The task is to find the share of In replaced by Sc at which In2FeS4 (spinel) has a formation energy of -1.411 eV/atom. A deviation of 0.050 eV/atom is allowed. Each run uses PBE in GPAW 26.7.0. Settings in between cannot be run. The allowed settings are 0, 25, 50, 75 and 100 %.

The first setting tried is 25 %. It yields -0.697 eV/atom. The value is too high. To find the direction, we try 0 %. This gives -0.470 eV/atom. The last change made things worse. The next setting is 50 %, on the opposite side. It yields -0.932 eV/atom. The step went in the right direction. It was not large enough. At 75 % we get -1.176 eV/atom. A straight line through the last two runs reaches the target at about 99 %. The nearest available setting is 100 %. It gives -1.429 eV/atom. This value is close enough to the target. No further runs are needed.